Going through crystals of space group I4_1/amd for one with the wanted maximum zone-centre phonon frequency without LO shift

Which of these 13 crystals of space group I4_1/amd has a maximum zone-centre phonon frequency without LO shift of 140 cm⁻¹, give or take 30 cm⁻¹? We work through them one by one with PBEsol runs in the unnamed plane-wave code. Earlier calculations give the volume per atom for all candidates, collected in this table.

| candidate | volume per atom (Å³) |
|---|---|
| SrAg2O2 | 16.33 |
| SrCu2O2 | 14.29 |
| HfSiSe4 | 24.07 |
| LaGe2 | 23.27 |
| HfSiO4 | 10.77 |
| BaCu2O2 | 16.02 |
| MgHfN2 | 11.05 |
| HfCuN2 | 11.24 |
| W2N | 11.90 |
| ZnCr2O4 | 10.09 |
| TiNbC2 | 10.48 |
| Sn | 26.86 |
| ScVO4 | 11.60 |

Among crystals of space group I4_1/amd, a larger volume per atom mostly goes with a lower maximum zone-centre phonon frequency without LO shift in earlier results. We use that to guide the choice.

The first run is HfSiSe4, giving 464 cm⁻¹.

The last result is above the target, so the search moves to a larger volume per atom. Sn, with 26.86 Å³, gives 133 cm⁻¹.

That matches 140 cm⁻¹ within the tolerance, so this is our crystal.